### Share of Sb replaced by As as a control on the density of Al2Ga2InSb5 (Cm)

To determine the share of Sb replaced by As that gives Al2Ga2InSb5 (Cm) a density of 4.660 g/cm³ (within 0.010 g/cm³), I performed calculations with PBE in VASP 6.6.1. The available data are limited to the settings 0, 20, 60, 80 and 100 %.

The first run, at 20 %, gives 4.828 g/cm³.

The result exceeds the target. To learn which way to proceed, I ran a second calculation at 80 %, with the result 4.662 g/cm³. This meets the target of 4.660 g/cm³ within the tolerance, which concludes the search.